## Screening crystals of 5 elements for a specified formation energy

We look among 10 crystals of 5 elements for one whose formation energy equals -2.4603 eV/atom to within 0.0900 eV/atom. Each candidate in turn receives a PBEsol calculation in VASP 6.6.1. The following table gives, for every candidate, the mean nearest-neighbour distance known from earlier calculations.

| candidate | structure | mean nearest-neighbour distance (Å) |
|---|---|---|
| Zn2Ge2SbAsP2 | P1 | 2.388 |
| Cd5PbTeSe3S2 | Cm | 2.608 |
| Cd2CuAg3Ge2Te8 | C2 | 2.642 |
| CsKInAgCl6 | F-43m | 2.760 |
| SrCaGaSbO6 | I-4 | 2.081 |
| Ba2Ca2MgPd3O8 | P4/mmm | 2.129 |
| MgHfZnSnO6 | R3 | 2.014 |
| K4AgAuSbP | Cm | 2.921 |
| Ba2SrAl3Si3H3 | R3 | 2.131 |
| RbCdH2I3O | Cc | 2.099 |

Earlier calculations on crystals of 5 elements reveal a trend: the crystals with a larger mean nearest-neighbour distance mostly show a higher formation energy as well. The search follows this trend.

For Ba2SrAl3Si3H3, our first candidate, the calculation yields -0.4837 eV/atom. Too high a value calls for a smaller mean nearest-neighbour distance. With 2.014 Å, MgHfZnSnO6 fits, and its calculation yields -2.4640 eV/atom. This crystal matches the target -2.4603 eV/atom and ends the search after two runs.